Here the task is to find, among 16 crystals of three elements, a crystal whose Fermi velocity is 3.56 ×10⁵ m/s, with a tolerance of 0.20 ×10⁵ m/s. Each candidate is calculated separately with PBEsol, running VASP 6.6.1.

I start from the mean nearest-neighbour distance of the candidates, which is known from earlier calculations:

```
candidate  structure  mean nearest-neighbour distance (Å)
LiLuCu2      Heusler                                 2.75
Ni2NF          P-4m2                                 1.87
Ga2CuPt       P4/mmm                                 2.64
Co2RhIr         R-3m                                 2.57
FeCoPt          I4mm                                 2.49
CaMgSi         P-6m2                                 2.84
InAuAs2       P4/mmm                                 2.70
VRh2Sn        I4/mmm                                 2.72
Ni2BrN         P-4m2                                 1.99
Co2NF          P-4m2                                 1.84
CoNiRu2           Cm                                 2.52
VWB2            Amm2                                 2.04
CdCoSe2          R3m                                 2.39
TiTaC2          Pmm2                                 2.22
ScNbGa2         Pmmm                                 2.81
ZnSnBi2          R3m                                 2.77
```

Earlier results for crystals of three elements show that those with a larger mean nearest-neighbour distance mostly have a higher Fermi velocity. I use this to guide my choice. The first candidate is Ni2NF. It gives 1.62 ×10⁵ m/s. That is too low, so I turn to a crystal with a larger mean nearest-neighbour distance: TiTaC2, at 2.22 Å. It gives 2.77 ×10⁵ m/s. Drawing a straight line through the two latest points, I expect the target at a mean nearest-neighbour distance of about 2.46 Å. I take FeCoPt, at 2.49 Å, the nearest one left, and obtain 2.94 ×10⁵ m/s. The result is too low. The next candidate should have a larger mean nearest-neighbour distance, so I take Co2RhIr, with 2.57 Å, and obtain 3.53 ×10⁵ m/s. The crystal I was looking for is Co2RhIr, with 3.53 ×10⁵ m/s.